Finding the strain along [001] under uniaxial stress that gives TaNb3As2P2 (Pmm2) a chosen volume per atom

The strain along [001] under uniaxial stress is adjusted until the volume per atom of TaNb3As2P2 (Pmm2) lies within 0.01 Å³ of 16.70 Å³. Each run uses r2SCAN as implemented in VASP 6.6.1. The available runs cover the settings -1.2, 0, +1.2 and +2.4 %. No other setting can be run.

A first calculation is made at +1.2 %. It yields 16.79 Å³. It is known that stretching a crystal usually gives it more volume. With the current value too high, this fixes the side on which the next setting lies. The run at 0 % gave 16.70 Å³. With this result, the target of 16.70 Å³ is met within the tolerance. The search is complete.